**Searching crystals of space group I-4 for a target band gap**

We search 11 crystals of space group I-4 for one with a band gap of 2.8 eV to within 0.2 eV, running PBEsol calculations in GPAW 26.7.0 with local orbitals one candidate at a time.

We already have the mean atomic mass for all candidates, as listed below.

```
candidate   mean atomic mass (u)
Cu2HgSnSe4                    95
GeSnSe4                       85
AlNO4                         17
SiGeSn2O8                     39
Hf2SiGeO8                     49
ZrSnSe4                       88
HfSiGeSnO8                    44
ZnBeGeSnP4                    49
CaCu2GeTe4                    94
Al4Sb2AsP                     57
LiZnPS4                       33
```

For crystals of space group I-4, earlier results suggest a simple guide: a higher mean atomic mass usually comes with a smaller band gap.

We start with SiGeSn2O8, whose band gap comes out as 1.4 eV. The value falls short, so we look for a lower mean atomic mass. AlNO4 has 17 u and gives 5.8 eV. Drawing a straight line through the two latest results suggests a mean atomic mass of about 32 u. The closest remaining candidate is LiZnPS4 (33 u), which gives 2.7 eV. That meets the target of 2.8 eV, and this crystal is the one we were after.